To find the strain along [0001] under uniaxial stress that brings the uniaxial stress of BaSrCaMgSi2O8 (P3m1) to 3.50 GPa (within 0.70 GPa), I ran a series of PET-OMAD-S calculations in UPET. Keep in mind that I can only compute at -3, -1.5, +1.5 and +3 %.

I started at -1.5 % and got -3.74 GPa.

The result so far is too low, and more stretching needs more tensile stress. That points to +3 %, and the run there gave 5.81 GPa.

A straight line through the last two runs reaches the target at about +1.9 %. The nearest setting I can use is +1.5 %, which gives 3.15 GPa.

Since this is within the tolerance, I ended the search here.

To sum up, here is each run in the sequence I carried them out:

```json
[
  {"strain (%)": -1.5, "uniaxial stress (GPa)": -3.74},
  {"strain (%)": 3, "uniaxial stress (GPa)": 5.81},
  {"strain (%)": 1.5, "uniaxial stress (GPa)": 3.15}
]
```